Target film height of PtSe2 (single layer): search over biaxial strain in its plane

For PtSe2 (single layer), the biaxial strain in its plane is varied until the film height is 2.68 Å within 0.01 Å. All runs use revPBE in SIESTA. The settings open to calculation are 0, +1.2, +2.4 and +4.8 %, and no others.

First run at +2.4 %: 2.63 Å.

Too low, with no direction known from one run. A second run at +1.2 % yields 2.68 Å. That is close enough to the target, so the search stops here.